# Determination of the strain along [001] under uniaxial stress at which Ca3Pb (Cu3Au type) attains a specified uniaxial stress

This entry documents a search for the strain along [001] under uniaxial stress at which Ca3Pb (Cu3Au type) attains a uniaxial stress of 0.673 GPa (tolerance 0.070 GPa), using PBE in SIESTA 5.4.2. The search is restricted to the computed settings, namely -1.6, -0.8, +0.8 and +1.6 %.

The first run, at -1.6 %, gives -0.662 GPa. As more stretching needs more tensile stress, and the value obtained so far was too low, the search continued with -0.8 %. The result was -0.328 GPa.

A straight line through the last two runs reaches the target at about +1.60 %. The nearest available setting is +1.6 %, which gives 0.673 GPa. As the result falls within the tolerance, the search is complete.